# Tuning the mean nearest-neighbour distance of MnO2 (Pnma) by share of O replaced by S

For MnO2 (Pnma), we look for the share of O replaced by S that gives a mean nearest-neighbour distance of 2.2602 Å within 0.0200 Å. The mean nearest-neighbour distance is calculated with PBEsol, using VASP. The available settings are 0, 25, 62.5, 75 and 100 %. Values between them cannot be run.

Starting at 62.5 %, the calculation gives 2.0520 Å. This is too low. One run does not show which direction to go, so a second run is made at 25 %. It gives 1.9461 Å. Since the result moved the wrong way, we change direction and run at 75 %. The result is 2.0835 Å. The direction was right, but the step was too small. A run at 100 %, further in the same direction, gives 2.2597 Å. The result meets the target of 2.2602 Å within the tolerance. The search stops here.

The following table summarizes every run above, listed in the sequence in which it was done.

| share replaced (%) | mean nearest-neighbour distance (Å) |
|---|---|
| 62.5 | 2.0520 |
| 25 | 1.9461 |
| 75 | 2.0835 |
| 100 | 2.2597 |